The task is to find the biaxial strain in the (001) plane that brings the in-plane stress of ZrHfO4 (P-4m2) to 4.20 GPa, within 0.90 GPa, with PET-MAD-S 1.6 calculations in UPET 0.3.1. Calculations are available only at -1.6, -0.8, +0.8 and +1.6 %.

The search starts at -0.8 %, which gives -4.81 GPa. Since more stretching needs more tensile stress and the present value is too low, +0.8 % is the natural next setting. It yields 4.59 GPa. This is close enough to the target, and two runs suffice.